Goal: among 11 crystals of space group P6_3/mmc, find one whose density is 19.98 g/cm³ within 0.70 g/cm³. Method: revPBE calculations in VASP, one candidate after another. The table below lists the mean atomic mass of each candidate, which is already known.

```
candidate  mean atomic mass (u)
Re2C                      128.1
Sc                         45.0
Ti                         47.9
Mg                         24.3
Y                          88.9
Mn                         54.9
Rh                        102.9
Cs                        132.9
Pt                        195.1
W                         183.8
Na3Bi                      69.5
```

Earlier results for crystals of space group P6_3/mmc show that those with a higher mean atomic mass mostly have a higher density. This rule guides the choice of the next candidate. The first calculation is for Na3Bi and gives 3.48 g/cm³. Too low. Following the rule of thumb, we pick W, with a higher mean atomic mass of 183.8 u. The result is 18.30 g/cm³. This is too low, so the next candidate should have a higher mean atomic mass. We take Pt, whose mean atomic mass is 195.1 u. It gives 20.40 g/cm³. This result is within the tolerance, so this is the crystal being sought.